Controlling the density of states near the Fermi level of YNi2Si2 (I4/mmm) through the strain along [001] under uniaxial stress

Calculations with PBEsol in the unnamed code were used to establish the strain along [001] under uniaxial stress at which YNi2Si2 (I4/mmm) attained a density of states near the Fermi level of 0.631 states/eV per atom, with a tolerance of 0.005 states/eV per atom. The grid of settings comprised -2, -1, 0, +1 and +2 % only.

At -2 %, the initial calculation yielded 0.574 states/eV per atom. The starting run was made at the end of the available range, and its value was too low. Only settings on one side were left, and 0 % was tried next. It gave 0.617 states/eV per atom.

The straight line through the previous two runs crossed the target at about +0.7 %. At +1 %, the setting nearest to this, the value was 0.642 states/eV per atom. No available setting reproduced the target of 0.631 states/eV per atom within the tolerance. It lay between the results for the neighbouring settings 0 % and +1 %. The better of these was +1 %, with 0.642 states/eV per atom, and a straight line through both results crossed the target at approximately +0.6 %.